This section looks for a density of 5.04 g/cm³ among 11 crystals of space group Pm, with a tolerance of 0.20 g/cm³. Calculations use PBE in VASP 6.6.1 and are done one by one.

The candidates and their known mean atomic mass are listed here.

| candidate | mean atomic mass (u) |
|---|---|
| Be2Cd2S | 55 |
| AlTl2O4 | 71 |
| BeB | 10 |
| ZnS3 | 40 |
| SrHg3O4 | 94 |
| Al4As3N | 43 |
| MgSi3N | 25 |
| CaGe3N | 54 |
| AlSi11N15 | 20 |
| Na16H | 22 |
| AlNi | 43 |

In earlier results for crystals of space group Pm, mean atomic mass and density mostly rise together. We pick candidates with this in mind.

The search begins with ZnS3. The calculated density is 2.47 g/cm³.

The value is below the target, so we pick a higher mean atomic mass. AlTl2O4 has 71 u and gives 7.08 g/cm³.

From a straight line through the last two points, the target lies near a mean atomic mass of 57 u. We take Be2Cd2S, at 55 u, and get 5.08 g/cm³.

This crystal matches the target. No further candidates are needed.